Calculations with RPBE (VASP) are used to find the volume per atom that brings the pressure of Au (Pm-3m) to 2.1 GPa, within 0.7 GPa. Calculations are available only at the following settings: 19.746, 20.605, 20.761, 21.464 and 23.181 Å³.

Starting at 23.181 Å³, the calculation returns −5.6 GPa. The result so far is too low. Given that a smaller volume means a higher pressure, 21.464 Å³ is chosen next and yields −0.2 GPa.

A linear fit to the two most recent results places the target near 20.73 Å³. At 20.761 Å³, the nearest setting available, the result is 3.4 GPa. Neither 20.761 Å³ nor 21.464 Å³, two neighbouring settings whose results enclose the target of 2.1 GPa, comes within the tolerance. 20.761 Å³ is closest, with 3.4 GPa. By linear interpolation, the target would be reached at about 21.01 Å³.

For reference, the full set of runs is tabulated below in order of execution.

```
volume per atom (Å³)  pressure (GPa)
23.181                          −5.6
21.464                          −0.2
20.761                           3.4
```